In this part I wanted to find out at which share of Ga replaced by Al the formation energy of Ga2PN (Pmn2_1) reaches -0.85 eV/atom, within 0.03 eV/atom. To answer this I ran calculations with MACE-MPA-0 in MACE 0.3.16. Only 0, 25, 50, 75 and 100 % could be used as settings in my runs.

For a starting point I chose 25 %. This gave -0.41 eV/atom.

With the value too high and only one point so far, I needed a second run to see the trend. At 50 % I got -0.49 eV/atom.

That step was in the right direction, though not large enough, so I kept going to 75 %. There I got -0.66 eV/atom.

To go further in the same direction, I ran 100 % next and obtained -0.84 eV/atom.

Because this result is within the tolerance of the target, I did not need any further runs.